The task is to find, among 10 crystals of four elements, one with an extinction coefficient at 589 nm of 3.482 within 0.090. The extinction coefficient at 589 nm is calculated with PBEsol in GPAW, candidate by candidate.

Known band gap of the candidates, from earlier calculations:

| candidate | band gap (eV) |
|---|---|
| Cd2Cu2AsP (P-6m2) | 0.0 |
| Ba2Cu2AsP (P-6m2) | 0.0 |
| NbSnPb2O6 (P4/mmm) | 0.0 |
| ZrZnAg2Se4 (I-42m) | 0.9 |
| Lu2NbVO8 (C2) | 2.6 |
| Cu2HgSnSe4 (I-42m) | 0.0 |
| TaRuPb2O6 (P4/mmm) | 0.0 |
| Ba3AsPS8 (P3m1) | 1.0 |
| Mg2Cu2AsP (P-6m2) | 0.0 |
| Cu2HgSnS4 (I-4) | 0.0 |

Earlier results show that for crystals of four elements the band gap and the extinction coefficient at 589 nm mostly move in opposite directions: a larger band gap, a lower extinction coefficient at 589 nm. The choice follows this rule.

1. Lu2NbVO8 comes first and gives 0.000.
2. This is too low, so next is a crystal with a smaller band gap: Cd2Cu2AsP, with 0.0 eV. It gives 3.542.

The target of 3.482 is met, and the search ends with this crystal.